This section looks for the biaxial strain in the (110) plane that gives AlP (zinc blende) an in-plane stress of 1.6 GPa, within 0.3 GPa. All runs use WC in GPAW 26.7.0. Calculations are available only at -1.6, -0.8, +0.8 and +1.6 %.

Run 1 is at −0.8 % and gives −1.4 GPa. A result that is too low calls for a change of setting. The change is chosen because more stretching needs more tensile stress. +0.8 % is taken next. It yields 1.4 GPa. This is within the tolerance. The search ends here.